This search covers 12 crystals that contain calcium. We seek an effective hole mass of 2.1 mₑ within 0.1 mₑ. Each candidate is calculated in turn with optB88-vdW in CP2K 2026.2. For each candidate, the band gap is known from earlier calculations. The values are as follows.

| candidate | structure | band gap (eV) |
|---|---|---|
| Ca5ZnO6 | P-6m2 | 2.3 |
| Ca2AsBr | P-6m2 | 1.0 |
| Ca2ZnN2 | I4/mmm | 0.7 |
| CaLuScTe2Se2 | P2/m | 0.6 |
| CaScBiTe2Se2 | P2/m | 0.7 |
| Ca2PCl | R-3m | 1.7 |
| CaF2 | fluorite | 7.2 |
| SrCa2As2 | P-3m1 | 1.5 |
| Ca2TaBiO6 | I4/m | 2.7 |
| CaYScTe2Se2 | P2/m | 0.6 |
| CaC2 | I4/mmm | 1.5 |
| Ca6BiSbN2 | Fm-3m | 0.4 |

In earlier results for crystals that contain calcium, a larger effective hole mass mostly comes with a larger band gap. Candidates are chosen with this in mind.

We start with Ca2TaBiO6. It gives 0.5 mₑ.

Since the value is too low, we try CaF2. Its band gap of 7.2 eV is larger. The result is 2.0 mₑ.

The tolerance is met. The search is complete after two runs.